### Screening crystals of space group Fm-3m for a given formation energy

Which of 14 crystals of space group Fm-3m has a formation energy of −2.608 eV/atom, within 0.100 eV/atom? The formation energy is calculated for one candidate at a time with r2SCAN in the unnamed code.

Earlier calculations give the mean nearest-neighbour distance of each candidate:

```
candidate	mean nearest-neighbour distance (Å)
InAu6Sn	2.980
MnNi6O8	1.998
Sr2TiRuO6	2.113
Cs2AlCuBr6	2.805
Sr2ZrPdO6	2.154
MnZnF6	1.830
ZnPb3	3.307
K3MoCl6	2.758
K3MoBr6	2.920
K3MoI6	3.157
Cs3AlF6	2.217
Au7Pt	2.897
CoPt7	2.765
Cs2PtF6	2.228
```

Among crystals of space group Fm-3m, a larger mean nearest-neighbour distance has mostly gone with a higher formation energy in earlier results, and the search uses this.

The calculation for Sr2TiRuO6, the first candidate, gives −2.770 eV/atom. The last value is too low. A larger mean nearest-neighbour distance points to Sr2ZrPdO6, at 2.154 Å, which gives −2.616 eV/atom. With a value this close to the target of −2.608 eV/atom, this crystal is the answer, found after two runs.